## Search for the biaxial strain in the (001) plane that gives Sr2TaAlO6 (P4/mmm) the wanted density

Using VASP 6.6.1 with PBEsol, a series of runs for Sr2TaAlO6 (P4/mmm) was made to locate the biaxial strain in the (001) plane that gives a density of 6.80 g/cm³ to within 0.02 g/cm³. Runs are restricted to -2, -1, 0, +1 and +2 %.

The first run, at 0 %, gives 6.63 g/cm³. The value obtained so far is too low. Since stretching a crystal usually lowers its density, the next run uses −2 %, which gives 6.80 g/cm³. Since this is within the tolerance, no further runs are needed, and the search is complete after two runs.